Find, among 12 films with (001) faces, one with an ionisation energy of 5.49 eV within 0.10 eV. Each candidate is calculated in turn with PBEsol in VASP. Below, mean nearest-neighbour distance for each candidate, taken from earlier calculations.

| candidate | crystal structure | film | mean nearest-neighbour distance (Å) |
|---|---|---|---|
| PbTe(001) | rock salt | 19.3 Å | 3.10 |
| CsBr(001) | rock salt | 3.6 Å | 3.60 |
| ScGaO3(001) | Pnma | 5.0 Å | 1.93 |
| LiAlO2(001) | P4_12_12 | 7.8 Å | 1.76 |
| HfNb2O6(001) | P4_2/mnm | 4.5 Å | 1.93 |
| HfO2(001) | Pbca | 15.1 Å | 2.05 |
| MgS(001) | rock salt | 15.5 Å | 2.56 |
| Li3Cu2Br5(001) | – | 14 Å, Cu at the surface | 2.57 |
| RbBr(001) | rock salt | 13.6 Å | 3.40 |
| LuNbO4(001) | P2/c | 5.2 Å | 1.91 |
| GeO2(001) | rutile | 5.8 Å | 1.80 |
| LuN(001) | rock salt | 14.1 Å | 2.29 |

Earlier results for films with (001) faces show mean nearest-neighbour distance and ionisation energy mostly moving in opposite directions: a larger mean nearest-neighbour distance, a lower ionisation energy. The next candidate is chosen accordingly. First, ScGaO3(001). Its ionisation energy comes out as 6.60 eV. Since the value is too high, MgS(001) follows, its mean nearest-neighbour distance being larger at 2.56 Å. It yields 5.48 eV. Its value matches 5.49 eV within the tolerance, so this is the crystal looked for.